### Selecting from crystals of space group P2_1 by density

The density is to be 2.9 g/cm³, within 0.3 g/cm³, for one of 14 crystals of space group P2_1. Candidates are calculated singly with PBEsol, using VASP. The table gives the known mean atomic mass of each candidate.

| candidate | mean atomic mass (u) |
|---|---|
| LiAgSe | 64.59 |
| IrMoGe2 | 108.36 |
| IrRuSiGe | 98.50 |
| LiFeP2O7 | 21.52 |
| Cd3S3O10 | 37.09 |
| Cd3Te3O10 | 55.00 |
| NiRuSi2 | 53.98 |
| Ru2SiC | 60.56 |
| AlPO4 | 20.33 |
| Cu4SeSO2 | 49.65 |
| TiVO4 | 27.13 |
| Al2CoIr | 76.28 |
| CuAgPdSn | 99.14 |
| Cd3Se3O10 | 45.88 |

In earlier results for crystals of space group P2_1, the mean atomic mass and density mostly rise together, a higher mean atomic mass going with a higher density. This shapes the choice.

The first candidate is AlPO4. Its density comes out at 2.1 g/cm³. The value is too low. Moving to a higher mean atomic mass, LiFeP2O7 (21.52 u) gives 3.0 g/cm³. That matches the target within the tolerance, and the search is complete after two runs.